## Matching a set formation energy within crystals that contain molybdenum

The task is to find, among 14 crystals that contain molybdenum, the one with a formation energy of −0.424 eV/atom within 0.040 eV/atom. Calculations with PBEsol in VASP treat the candidates one by one. Each candidate already has a calculated mean nearest-neighbour distance from earlier work, listed here:

```
candidate    structure  mean nearest-neighbour distance (Å)
La2VMoN4         P-6m2                               2.2107
CrMo3N4          P-6m2                               2.0972
WMoN              Imma                               2.1047
VCr2MoN4          Pmm2                               2.0382
W2MoSi5Ge         I4mm                               2.5978
NiPtMo            Imm2                               2.6205
Sr3TiMoO7         I4mm                               2.1056
ErNbMo4          F-43m                               2.8074
NbMoB4            Immm                               1.9812
Ta2NbMoC4         C2/m                               2.1913
Ti2NbAl12Mo     P4/mmm                               2.6877
TiMo         CsCl type                               2.7065
TaVMoP3           P3m1                               2.4186
HfVMo2N4          Pmm2                               2.1062
```

The search relies on a trend from earlier results for crystals that contain molybdenum: where the mean nearest-neighbour distance is larger, the formation energy is mostly higher as well.

The first result, for Ta2NbMoC4, is −0.483 eV/atom. Since the value lies below the target, the search picks La2VMoN4, whose mean nearest-neighbour distance of 2.2107 Å is larger. It gives −1.011 eV/atom. The result for La2VMoN4 moves away from the target, against the rule of thumb, so the mean nearest-neighbour distance does not settle the matter alone. Since the value lies below the target, the search picks TaVMoP3, whose mean nearest-neighbour distance of 2.4186 Å is larger. It gives −0.881 eV/atom. The result falls short of the target. The search moves to a larger mean nearest-neighbour distance and takes W2MoSi5Ge (2.5978 Å), which gives −0.427 eV/atom. The crystal therefore fits the target, which ends the search.